Candidates come from a set of 14 crystals with the Heusler structure, and r2SCAN calculations in VASP give the density of each in turn until one reaches 13.461 g/cm³, within 0.200 g/cm³. The following table gives the mean atomic mass of the candidates, known before the search.

```
candidate  mean atomic mass (u)
HfPt2Sn                     172
CuAu2Sn                     144
InCuPd2                      98
MgNi2Sn                      65
V2RuMo                       75
Cu2AgRh                      84
CoAg2Bi                     121
AlGaRu2                      75
LiAlCu2                      40
FeCo2Pb                      95
LiIn2Ir                     107
V2FeW                        85
HfAlCu2                      83
Ni2OsSi                      84
```

The choice follows a trend in earlier results for crystals with the Heusler structure: where the mean atomic mass is higher, the density is mostly higher as well.

We start with LiAlCu2, which gives 5.375 g/cm³.

The result lies below the target. We move to a higher mean atomic mass and take HfPt2Sn (172 u), which yields 15.864 g/cm³.

The last two results suggest, by a linear estimate, a mean atomic mass of about 142 u, so the next candidate is CuAu2Sn (144 u). Its result is 13.463 g/cm³.

With this result, the crystal matches the target, and the search finishes.